## Determination of the biaxial strain in its plane yielding a specified ionisation energy for Sn2SeS3 (single layer)

Calculations with PBE in the unnamed code were used to find the biaxial strain in its plane at which Sn2SeS3 (single layer) attains an ionisation energy of 6.72 eV, within 0.01 eV. Only the values 0, +0.75, +1.5 and +3 % can be sampled in the calculations.

At 0 %, the first calculation yielded 6.52 eV. Since the first run, at the outermost setting, gave too low a value, only one direction was left open. Accordingly, +0.75 % was examined next, and 6.58 eV was obtained.

A straight line through the last two runs reaches the target at about +2.50 %. The nearest available setting, +3 %, gave 6.72 eV. As this falls within the tolerance, no further settings were examined.